Using PBEsol in Quantum ESPRESSO 7.5, we search for the biaxial strain in the (10-10) plane at which the in-plane stress of TiCoGe (P-62m) equals 3.224 GPa within 0.300 GPa. Calculations can be run at -1, -0.5, +0.5 and +1 % and at no other settings.

The first result, at -0.5 %, is -1.604 GPa. The value so far is too low. Since more stretching needs more tensile stress, the next run used +1 %, which gave 3.042 GPa. This is within tolerance of the target, so the search ends.